Which of 12 crystals of space group P4/mbm has a refractive index of 2.63, within 0.03? The refractive index is calculated with PBE in VASP for one candidate at a time.

For each candidate the band gap is already known from earlier work of this kind and appears in the table that follows.

```
candidate  band gap (eV)
NaTaO3             2.290
RbScF4             6.053
Sr2ZrSnO6          2.704
K3TiF7             3.189
LiTaO3             2.392
Sr2TiSnO6          1.964
RbAlF4             6.921
Sr2HfSnO6          2.667
RbBF4              6.003
RbTlF4             2.206
TaAgO3             1.696
KSrBr3             3.968
```

The choice of candidates rests on earlier results for crystals of space group P4/mbm: in these, a larger band gap usually comes with a lower refractive index.

The first candidate is KSrBr3, whose refractive index comes out as 1.65. Too low a result calls for a smaller band gap. The choice falls on TaAgO3, whose band gap is 1.696 eV, and it gives 2.62. This crystal meets the target, and the search ends after two runs.